Dependence of the minimum direct gap of CdS (zinc blende) on thickness of a film with (110) faces

Calculations with PBEsol, performed in Quantum ESPRESSO, are used to determine the thickness of a film with (110) faces at which CdS (zinc blende) attains a minimum direct gap of 1.629 eV, within 0.010 eV. The admissible settings for a run are limited to 6.2, 8.3, 10.3 and 12.4 Å.

A first calculation at 10.3 Å gives a value of 1.517 eV. This value is too low, and a single run does not show which way to go. A second run is therefore made at 8.3 Å, giving 1.633 eV. This result lies within the tolerance, and the search ended.